The shear strain between [001] and [100] at which Al3Cu2Pt (P4/mmm) reaches a chosen mean nearest-neighbour distance

Problem: find the shear strain between [001] and [100] for which the mean nearest-neighbour distance of Al3Cu2Pt (P4/mmm) is 2.587 Å, within 0.001 Å. Method: calculations with r2SCAN, carried out in VASP. The available settings are 0, +1.12, +2.25 and +3.38 %, and no other values can be run.

The first run, at 0 %, gives 2.596 Å. Next comes +2.25 %, which gives 2.577 Å. It is chosen because the first run, made at the extreme setting, gave a value that was too high, so only settings on the opposite side are left to try. From a straight line through the two latest points, the target should be near +1.1 %. At +1.12 %, the nearest possible setting, we get 2.587 Å. That result is close enough to 2.587 Å, and the search stops after three runs.